**Finding the biaxial strain in the (0001) plane at which NaInSe2 (R-3m) reaches a wanted density**

Here I determine the biaxial strain in the (0001) plane at which NaInSe2 (R-3m) reaches a density of 5.424 g/cm³, within 0.010 g/cm³, by calculation with PBEsol in Quantum ESPRESSO. For the calculations, I am limited to -3.6, -2.4, -1.2 and 0 %.

Starting at 0 %, I get 5.178 g/cm³. The result is too low. I know that stretching a crystal usually lowers its density, so the next setting is -1.2 %. It gives 5.258 g/cm³.

I draw a straight line through the last two results. It meets the target near -3.7 %, so I run at -3.6 %, the closest setting, and get 5.430 g/cm³. This satisfies the tolerance, so no further run is needed.

All runs from the steps above are listed below in the order I made them.

| strain (%) | density (g/cm³) |
|---|---|
| 0 | 5.178 |
| -1.2 | 5.258 |
| -3.6 | 5.430 |